The aim was to find the pressure that brings the lattice parameter a of K2Se (antifluorite) to 7.429 Å, within 0.020 Å. I calculated it with PBEsol in Quantum ESPRESSO. The answer has to come from runs at 0, 1, 2 and 3 GPa, as I cannot run at any other setting.

I started at 3 GPa, which gives 7.284 Å. So far the value is too low. Since pressure usually shortens the lattice parameters, I moved to 2 GPa, which gives 7.370 Å.

A straight line through the last two runs reaches the target at about 1.3 GPa. The nearest setting available is 1 GPa, which gives 7.474 Å. The target of 7.429 Å lies between the results for 1 GPa and 2 GPa, two neighbouring settings, but neither result is within the tolerance. The closer of the two is 1 GPa, with 7.474 Å. A straight line between the two results reaches 7.429 Å at about 1.4 GPa.

The following table repeats each run described above, in the sequence in which it was made.

| pressure (GPa) | a (Å) |
|---|---|
| 3 | 7.284 |
| 2 | 7.370 |
| 1 | 7.474 |